We ask at which share of Cl replaced by Br the density of K2WCl6 (Fm-3m) reaches 4.024 g/cm³, within 0.050 g/cm³, and answer with PBE calculations in VASP. Runs are available at 0, 33.3, 50, 83.3 and 100 % and at no other setting.

Our first run uses 50 % and returns 3.692 g/cm³.

This is too low, and one run does not show which way to go, so we try 100 % next. It gives 4.184 g/cm³.

The linear estimate from the last two runs points to about 84 %, so we run at 83.3 %, the closest available setting. It yields 4.020 g/cm³.

With this the search reaches 4.024 g/cm³ within the tolerance and stops.